Looking through crystals that contain silicon for a given Debye temperature

Let's find which of 14 crystals that contain silicon reaches a Debye temperature of 322.3 K, within 20.0 K. The Debye temperature of each candidate comes from PBE in the unnamed code, one at a time. So before starting, here is the mean nearest-neighbour distance of each candidate, as found in earlier calculations.

| candidate | structure | mean nearest-neighbour distance (Å) |
|---|---|---|
| NiRuSi2 | P2_1 | 2.39 |
| LiRh2Si2 | P4/mbm | 2.51 |
| ZrPtSi | half-Heusler | 2.65 |
| MgSiO3 | C2/m | 1.71 |
| SiSn7 | P3m1 | 2.78 |
| BaMg4Si3 | P4/mmm | 2.78 |
| Ta2SiC | P4/mmm | 2.41 |
| In4Si3GeO14 | R-3m | 1.90 |
| SiGe4Sn3 | P-43m | 2.55 |
| TiSiN2O | P2_1 | 1.72 |
| SiGeO4 | Cmmm | 1.82 |
| Cr3Si | Pm-3n | 2.32 |
| Mg6Si2B | P-62m | 2.64 |
| Si4GeSn3 | P-43m | 2.53 |

For crystals that contain silicon, the mean nearest-neighbour distance and the Debye temperature have mostly moved in opposite directions in earlier results: a larger mean nearest-neighbour distance, a lower Debye temperature. That tells us where to look next. We start with TiSiN2O, and its Debye temperature comes out at 565.2 K. Since that's too high, we look for a larger mean nearest-neighbour distance. For Cr3Si the mean nearest-neighbour distance is 2.32 Å, and the result is 708.2 K. The rule of thumb doesn't hold for Cr3Si: the result got further from the target, so other things matter besides the mean nearest-neighbour distance. We're over the target, so the next candidate should have a larger mean nearest-neighbour distance. SiSn7 has 2.78 Å, and it comes out at 208.2 K. A straight line through the last two results puts the target at a mean nearest-neighbour distance of about 2.68 Å. Of the crystals left, ZrPtSi comes nearest with 2.65 Å, and it gives 326.8 K. So this crystal is the match, and the search ends after four runs.